### Screening crystals of three elements for a target mean nearest-neighbour distance

This entry follows a search through 16 crystals of three elements for a mean nearest-neighbour distance of 3.0073 Å, within 0.0400 Å. Each candidate is calculated in turn with PBE, using VASP.

The candidates and their known values of mean atomic mass are listed below.

<table>
<tr><th>candidate</th><th>structure</th><th>mean atomic mass (u)</th></tr>
<tr><td>CoCuAg</td><td>P2_1/m</td><td>76.78</td></tr>
<tr><td>CuAu2Sn3</td><td>C2/m</td><td>135.60</td></tr>
<tr><td>Fe8Co7Pd</td><td>P4/mmm</td><td>60.36</td></tr>
<tr><td>ZrTi4N5</td><td>I4/m</td><td>35.27</td></tr>
<tr><td>Al5GaN6</td><td>Cm</td><td>24.06</td></tr>
<tr><td>SrCa3S</td><td>Pm-3m</td><td>47.98</td></tr>
<tr><td>MgCoO2</td><td>Cm</td><td>28.81</td></tr>
<tr><td>TaV3O8</td><td>C2/m</td><td>38.48</td></tr>
<tr><td>CaMgH4</td><td>P2_1/m</td><td>11.40</td></tr>
<tr><td>Mn2TeSe</td><td>P-6m2</td><td>79.11</td></tr>
<tr><td>Lu2ZnS4</td><td>spinel</td><td>77.65</td></tr>
<tr><td>Ta12Ga3Ge</td><td>Fm-3</td><td>153.32</td></tr>
<tr><td>FeRh2Sb</td><td>I4/mmm</td><td>95.86</td></tr>
<tr><td>Sc3GaN4</td><td>Pm-3m</td><td>32.58</td></tr>
<tr><td>Ba3PbO</td><td>Pm-3m</td><td>127.04</td></tr>
<tr><td>GaIn2N3</td><td>I-4m2</td><td>56.90</td></tr>
</table>

In earlier results for crystals of three elements, the ones with a higher mean atomic mass have mostly had a larger mean nearest-neighbour distance too. We use this to pick the next candidate. The search begins with Fe8Co7Pd, at 2.4693 Å. The result is below the target, so the next candidate should have a higher mean atomic mass. Ba3PbO, with 127.04 u, comes out at 3.0064 Å. So this is the crystal we were looking for.